On the biaxial strain in the (001) plane required for a prescribed volume per atom of TaNb5N6 (C2/m)

For TaNb5N6 (C2/m), the biaxial strain in the (001) plane is sought that yields a volume per atom of 10.63 Å³, with a tolerance of 0.03 Å³. Answers are obtained from PBEsol calculations carried out with VASP 6.6.1. Runs could be performed exclusively at -2, -1, 0, +1 and +2 %, and no intermediate settings were considered.

At 0 %, the first result is 10.52 Å³. The value obtained so far is too low. Since stretching a crystal usually gives it more volume, the next run used +1 %, which gave 10.65 Å³. At +1 %, the result of 10.65 Å³ satisfies the target of 10.63 Å³, concluding the search after two runs.